# Search among crystals that contain selenium for a specified band gap

The task is to find, among 10 crystals that contain selenium, one whose band gap equals 2.3 eV within 0.1 eV. Each candidate is calculated in turn with GPAW 26.7.0 at the rSCAN level. Structural relaxation was carried out in advance with r2SCAN.

The candidates are listed below together with their known mean atomic mass.

<table>
<tr><th>candidate</th><th>mean atomic mass (u)</th></tr>
<tr><td>LiScSe2 (I4_1/amd)</td><td>52.46</td></tr>
<tr><td>Ba2ZrTiSe6 (Fm-3m)</td><td>88.76</td></tr>
<tr><td>Al4Cu2AsPSe4 (C222)</td><td>54.73</td></tr>
<tr><td>Ta3WSe8 (Cmmm)</td><td>113.20</td></tr>
<tr><td>LiInSe2 (Pna2_1)</td><td>69.93</td></tr>
<tr><td>Pt5Se4 (P2_1/c)</td><td>143.48</td></tr>
<tr><td>Mg3Zn3Se5S (Cm)</td><td>58.00</td></tr>
<tr><td>VCu3Se4 (I-43m)</td><td>69.68</td></tr>
<tr><td>Zn4SeS3 (Pm)</td><td>54.58</td></tr>
<tr><td>MgAg2GeSe4 (I-42m)</td><td>78.57</td></tr>
</table>

The choice is guided by earlier results for crystals that contain selenium, in which the band gap is mostly smaller where the mean atomic mass is higher.

The first candidate is Ba2ZrTiSe6, and its band gap comes out as 0.0 eV.

Since the result is too low, a lower mean atomic mass is required. The candidate Zn4SeS3 (54.58 u) gives 2.4 eV.

The target, 2.3 eV, is met by this crystal, which is therefore the one sought.